The aim is to find, among 9 crystals of space group Cmmm, a crystal whose density of states near the Fermi level is 0.867 states/eV per atom within 0.010 states/eV per atom. We use LDA in ABINIT 10.8.3 and calculate one candidate at a time. All calculations start from structures relaxed with PBE. Each candidate's mean atomic mass is available in advance, as listed below.

```
candidate  mean atomic mass (u)
HfSi                        103
TaAl                        104
TiWO4                        49
ReW                         185
NbW                         138
HfWO4                        71
TaW                         182
VCrO4                        28
NbAl                         60
```

Earlier work on crystals of space group Cmmm shows that their densities of states near the Fermi level mostly grow with their mean atomic masses, so the mean atomic mass of a candidate is a fair guide to its density of states near the Fermi level.

For HfWO4, the first candidate, the density of states near the Fermi level is 0.752 states/eV per atom. The result is below the target. Next is TaAl, with a higher mean atomic mass of 104 u, which gives 0.358 states/eV per atom. This goes against the rule of thumb, since TaAl moved away from the target. The mean atomic mass is clearly not the only factor, and the search goes on. We need a higher value, so we choose ReW with its higher mean atomic mass of 185 u. It gives 0.867 states/eV per atom. This is the crystal we were after, which ends the search after three runs.